Mean nearest-neighbour distance of TiNbSi4 (C2/m) and the biaxial strain in the (001) plane required for a given value

The task is to find the biaxial strain in the (001) plane at which TiNbSi4 (C2/m) has a mean nearest-neighbour distance of 2.4999 Å, to within 0.0007 Å. The answer is sought through PBEsol calculations in SIESTA 5.4.2. Results can be obtained at -0.75, 0, +0.75 and +1.5 % and at no other setting.

A first run at 0 % gives 2.4957 Å. The last value was too low, and stretching a crystal usually moves its atoms apart. Accordingly, +1.5 % is tried next and yields 2.5019 Å. Linear estimation from the last two runs suggests +1.02 %. Taking the nearest available setting, +0.75 %, one obtains 2.4985 Å. The target of 2.4999 Å lies between the results for +0.75 % and +1.5 %, which are neighbouring settings, but neither falls within the tolerance. The closer of the two is +0.75 %, at 2.4985 Å. A linear interpolation between them reaches the target at about +1.06 %.